The aim is to find the pressure giving ZnSe (zinc blende) a mean nearest-neighbour distance of 2.4297 Å, accurate to 0.0009 Å. Each run is a PBEsol calculation in VASP. Any answer must be taken from the settings that can actually be run, which are 0, 0.5, 1 and 1.5 GPa.

The first run, at 0 GPa, gives 2.4414 Å.
As pressure usually brings the atoms closer together, and the result so far is too high, 0.5 GPa is tried next. It yields 2.4355 Å.
From a straight line through the last two runs, the target should lie near 0.99 GPa. A run at 1 GPa, the nearest setting on offer, gives 2.4296 Å.
This meets the target of 2.4297 Å within the tolerance, so no further runs are needed.